There are 15 candidates, all of them crystals that contain molybdenum. We want one with a minimum direct gap of 1.08 eV, accurate to 0.02 eV. The calculations use vdW-DF-C09, run in SIESTA 5.4.2. All crystal structures had been optimized with PBE+D3(BJ) before the calculations. The mean atomic mass of each candidate is already known. It is listed below.

| candidate | mean atomic mass (u) |
|---|---|
| WMo3Se3S5 (P3m1) | 72.4 |
| WMo3S8 (Cm) | 60.7 |
| MoSe2 (R3m) | 84.6 |
| Mo2TeSe3 (P3m1) | 92.7 |
| WMoS4 (R3m) | 68.0 |
| WMoSe4 (Cm) | 99.3 |
| Mo4Se7S (P3m1) | 80.7 |
| Mo2SeS3 (Cm) | 61.2 |
| WMoSe3S (P3m1) | 91.5 |
| WMoS4 (C2/m) | 68.0 |
| MoSe2 (P6_3/mmc) | 84.6 |
| WMoSe4 (P-3m1) | 99.3 |
| Mo4Se5S3 (Pm) | 72.9 |
| MoTeSe (P6_3mc) | 100.8 |
| WMoSeS3 (P3m1) | 75.8 |

Earlier results for crystals that contain molybdenum show a trend. Those with a higher mean atomic mass mostly have a smaller minimum direct gap. We use this to guide the choice.

The search begins with WMo3S8, which gives 1.48 eV.

The last result lies above the target. We pick Mo2TeSe3, since its mean atomic mass of 92.7 u is higher. Its result is 1.06 eV.

That is close enough to 1.08 eV. This crystal is our answer.